# Screening crystals of two elements for a target minimum direct gap

Which of 9 crystals of two elements has a minimum direct gap of 1.158 eV, within 0.200 eV? This was determined by calculating the minimum direct gap of one candidate at a time in Quantum ESPRESSO with PBE+D2.

Values of formation energy known from earlier calculations are listed below for each candidate:

```
candidate          formation energy (eV/atom)
CuI (zinc blende)                       −0.31
CuI (P-3m1)                             −0.32
SrH2 (fluorite)                         −0.59
Si3N4 (P6_3/m)                          −1.20
CuI (wurtzite)                          −0.31
SrCl2 (fluorite)                        −2.63
As2O3 (Fdd2)                            −1.13
SrF2 (fluorite)                         −4.07
NiO2 (P-3m1)                            −0.64
```

The choice was guided by a trend seen in earlier results for crystals of two elements: a higher formation energy mostly comes with a smaller minimum direct gap.

As2O3 was calculated first and gives 3.328 eV. This is too high, so a crystal with a higher formation energy is taken next: CuI (zinc blende), with a formation energy of −0.31 eV/atom. It gives 1.267 eV. This crystal is thus the one that was sought, found after two runs.